### Determination of the share of Cd replaced by Zn at which CdTe (zinc blende) attains a specified volume per atom

The aim is a volume per atom of 29.52 Å³ (tolerance 0.30 Å³) for CdTe (zinc blende), to be reached by adjusting the share of Cd replaced by Zn. All runs are carried out with UPET at the PET-MAD-S 1.6 level. Only the settings 0, 25, 50, 75 and 100 % can be used for runs.

The search is begun at 0 %, where 35.20 Å³ is found. The first run was made at an extreme of the available settings, and the value obtained was too high. Only the settings on one side therefore remain, and 50 % is taken next. It gives 31.71 Å³. The last two runs, joined by a straight line, put the target at roughly 81 %. The run is made at 75 %, the nearest available setting, and gives 30.12 Å³. The last step went in the right direction but not far enough, so 100 % is tried next. It gives 28.53 Å³. The results for 75 % and 100 %, two adjacent settings, bracket the target of 29.52 Å³, yet neither lies within the tolerance, so no setting can be given. Of the two, 75 % comes closest, with 30.12 Å³. The target is reached at about 84 % when a straight line is drawn between the two results.